From a set of 13 films that contain aluminium, a crystal with a work function of 4.623 eV (tolerance 0.030 eV) is sought. The calculations are carried out with PBEsol in GPAW 26.7.0, for one candidate at a time.

The following table lists the mean nearest-neighbour distance of the candidates, taken from previous calculations.

| candidate | crystal structure | film | mean nearest-neighbour distance (Å) |
|---|---|---|---|
| Al5Cu3Ag2(010) | C2/m | 6.2 Å | 2.53 |
| AlIn2Sb2P(010) | Imm2 | 6.6 Å | 2.62 |
| Al2NiRu(110) | P4/mmm | 4.2 Å | 2.47 |
| Al3Cu4(100) | C2/m | 4.2 Å | 2.46 |
| TaAl2Pt(010) | Pmc2_1 | 5.7 Å | 2.60 |
| AlCuAg2(010) | Cm | 7.4 Å | 2.55 |
| AlCoRu(001) | Cmcm | 6.4 Å | 2.44 |
| AlPb(100) | C2/m | 15.8 Å | 2.97 |
| Al2CS(11-20) | R3m | 8.5 Å | 1.96 |
| ZrAl3(100) | I4/mmm | 10.0 Å | 2.82 |
| ScAlAg2(110) | Heusler | 4.6 Å | 2.73 |
| AlAgAu(11-20) | R3m | 5.9 Å | 2.56 |
| Al6CuRu2(100) | C2/m | 16.7 Å | 2.57 |

Previous results for films that contain aluminium suggest that the work function is mostly smaller when the mean nearest-neighbour distance is larger, and the candidates are chosen accordingly. For the first candidate, Al2NiRu(110), the calculation yields 4.839 eV. Too high, so TaAl2Pt(010) is tried next, with a larger mean nearest-neighbour distance of 2.60 Å. Its result is 4.024 eV. Linear estimation from the two latest results points to a mean nearest-neighbour distance near 2.50 Å. The remaining candidate closest to this is Al5Cu3Ag2(010) (2.53 Å), for which the result is 4.636 eV. This is close enough to the target of 4.623 eV, and the search concludes with this crystal after three runs.